# Crystals of space group I-42d screened for a wanted lattice parameter a

The aim was to find, among 11 crystals of space group I-42d, a crystal with a lattice parameter a of 6.4377 Å within 0.0300 Å. Calculations used SevenNet-l3i5+D3(BJ) in SevenNet, one candidate after another.

The table gives the mean atomic mass, known beforehand for all candidates.

| candidate | mean atomic mass (u) |
|---|---|
| LiGaS2 | 35.2 |
| GaAgSe2 | 83.9 |
| GaCuSe2 | 72.8 |
| MgSiAs2 | 50.6 |
| AlInAs2 | 72.9 |
| MgCdTe2 | 98.0 |
| MgCdSe2 | 73.7 |
| SnSe2 | 92.2 |
| AlAgTe2 | 97.5 |
| LiGaSe2 | 58.7 |
| InCuSe2 | 84.1 |

We guided the choice by a trend seen in earlier results for crystals of space group I-42d. Those with a higher mean atomic mass mostly show a larger lattice parameter a. We began with InCuSe2, which gives 5.7807 Å. The result falls short of the target. AlAgTe2, with its higher mean atomic mass of 97.5 u, gives 6.3579 Å. The linear estimate for the mean atomic mass is 99.4 u. Among those left, MgCdTe2 is closest, at 98.0 u. Its value is 6.4736 Å. The search ended without a match. From the results so far and the search rule, the wanted crystal should have a mean atomic mass between 97.5 u and 98.0 u. None of the untried candidates lies in this range. The closest result was that of MgCdTe2, with 6.4736 Å.